Target: a minimum direct gap of 3.15 eV ± 0.01 eV for ZnSe (wurtzite). Runs with PBE0 in PySCF 2.15.1 vary the pressure until the target is met. The crystal structures come from an earlier relaxation with PBEsol. Runs are possible only at 0, 1, 2, 3 and 4 GPa.

We start at 0 GPa and get 2.99 eV. The opening run takes an extreme setting. Its value comes out too low, so only the settings on one side stay in play. Next is 2 GPa, which gives 3.12 eV. The step moves toward the target but stops short, so we go further, to 3 GPa, and obtain 3.19 eV. The search ends without a match. The target of 3.15 eV lies between the results for 2 GPa and 3 GPa, two neighbouring settings, yet both miss by more than the tolerance. 2 GPa comes closest and gives 3.12 eV. Linear interpolation puts the target at about 2.4 GPa.